## Search among crystals that contain oxygen for a target mean nearest-neighbour distance

Which of 9 crystals that contain oxygen has a mean nearest-neighbour distance of 1.39 Å, within 0.04 Å? The mean nearest-neighbour distance is calculated with WC in GPAW 26.7.0, one candidate at a time. For every candidate the mean atomic mass is available beforehand:

| candidate | mean atomic mass (u) |
|---|---|
| Sr3TeO2 (P-3m1) | 70.41 |
| BNO4 (I-4) | 14.80 |
| HfSiO4 (P-6m2) | 45.10 |
| HfSnO4 (Cmmm) | 60.20 |
| NaCNO (R3m) | 16.25 |
| KNbO3 (cubic perovskite) | 36.00 |
| ScGaO3 (P6_3/mmc) | 32.54 |
| Bi2TeO2 (I4/mmm) | 115.51 |
| Ba2TiPbO6 (Fm-3m) | 62.57 |

Earlier results for crystals that contain oxygen show that those with a higher mean atomic mass mostly have a larger mean nearest-neighbour distance. This trend guides the choice of candidates, and it applies only to crystals that contain oxygen. First candidate: ScGaO3, giving 1.98 Å. Above target, so a lower mean atomic mass is needed. BNO4, at 14.80 u, gives 1.39 Å. The search stops here, since this crystal meets the target. Total: two runs.